The target was a lattice parameter c of 14.8090 Å for In2O3 (R-3c), within 0.0030 Å, reached by varying the share of In replaced by Li. The calculations used SevenNet-l3i5 in SevenNet. Runs were possible only at 0, 3.57, 6.25 and 25 %.

The search started at 0 %, which gave 14.7866 Å. Since the opening run sat at the edge of the available settings and came out too low, only one direction was left to search. 3.57 % followed and returned 14.8074 Å. The tolerance was met at this point, and the search for 14.8090 Å was complete.